Target change in volume per atom for H4C8N (P-1): scan of pressure

Which pressure gives H4C8N (P-1) a change in volume per atom of -6.225 % within 0.300 %? Runs with r2SCAN+D3(BJ) in the unnamed code answer this. The available settings are limited to 0.5, 1, 1.5 and 2 GPa.

At 0.5 GPa the value is -3.702 %. 1 GPa is tried next, as the first run, made at the outermost setting, came out too high and left settings on one side only. Result: -6.382 %.

The search is complete after two runs, as this result lies within tolerance. Interpolating between runs gives about 0.971 GPa for exactly -6.225 %.